At which strain along [110] under uniaxial stress does the volume per atom of GaIn3P4 (P-43m) come to 23.61 Å³, within 0.03 Å³? This is determined here by calculations with PBEsol, carried out in VASP. Only the settings -3.6, -2.4, -1.2 and 0 % were available for the runs.

The search begins at 0 %, with a result of 23.97 Å³. At this point the result is too high. It is known that stretching a crystal usually gives it more volume. This points the search toward -2.4 %, where the value is 23.70 Å³. According to a straight line through the previous two runs, the target lies at about -3.2 %. At -3.6 %, the setting closest to this, the calculation gives 23.56 Å³. Both neighbouring settings, -3.6 % and -2.4 %, miss the tolerance, although the target of 23.61 Å³ lies between their results. The search therefore reports -3.6 % as the closest, with 23.56 Å³. Interpolating linearly between the two results gives an estimate of about -3.2 %.